Calculations with PET-MAD-S 1.6 in UPET 0.3.1 were used to determine the biaxial strain in the (111) plane for which Pd (fcc) reaches a strain normal to the plane of 0.7 %, within 0.1 %. The available runs are restricted to -1.5, -0.75, +0.75 and +1.5 %, and intermediate settings were not computed.

We started at -1.5 %, which gives 1.4 %. So far the result is too high. Because a crystal that is stretched in a plane usually gets thinner across it, the search continued with +0.75 % and obtained -0.8 %. The last two runs, joined by a straight line, suggest roughly -0.78 %, and the nearest setting we could use, -0.75 %, yields 0.7 %. The result falls within the tolerance, so no further runs are needed. In total the search took three runs.